## Tuning the mean nearest-neighbour distance of LiZr2S4 (C2/m) by biaxial strain in the (100) plane

We determine the biaxial strain in the (100) plane at which the mean nearest-neighbour distance of LiZr2S4 (C2/m) reaches 2.544 Å, within 0.001 Å, using r2SCAN calculations in VASP 6.6.1. Calculations are available only at -3.6, -2.4, -1.2 and 0 %.

The calculation at 0 %, the starting point, gives 2.573 Å.

The value so far is too high. Since stretching a crystal usually moves its atoms apart, the next run used -1.2 %, which gave 2.563 Å.

From the last two runs, a linear estimate puts the target at about -3.5 %. The closest available setting is -3.6 %, which gives 2.544 Å.

This result lies within the tolerance, which ends the search after three runs.